Among 13 crystals of space group Pm-3m, one with a volume per atom of 35.9 Å³, within 1.0 Å³, is sought. The volume per atom is calculated for one candidate after another with PBE in the unnamed code. Known values of the mean atomic mass are given for all candidates in the following table.

| candidate | mean atomic mass (u) |
|---|---|
| Ge3P4 | 48.8 |
| Cu | 63.5 |
| Ag3IO | 93.3 |
| Y4I | 96.5 |
| CaSn3Se4 | 89.0 |
| Cs3C2 | 84.6 |
| Ba3PdOs | 141.7 |
| Sn3PbS4 | 86.4 |
| Sc | 45.0 |
| Ba3P5 | 70.9 |
| CuMo4 | 89.5 |
| B5Br3 | 36.7 |
| Be | 9.0 |

Earlier results for crystals of space group Pm-3m show that a higher mean atomic mass mostly goes with a larger volume per atom. This is used to guide the choice.

1. The first candidate is Ag3IO, for which a volume per atom of 20.2 Å³ is obtained.
2. This is too low, so a crystal with a higher mean atomic mass is taken next: Ba3PdOs, with 141.7 u. It gives 39.5 Å³.
3. Since the target has been exceeded, Y4I is chosen for its lower mean atomic mass of 96.5 u, and it gives 36.3 Å³.

This crystal matches the target of 35.9 Å³, and the search is stopped.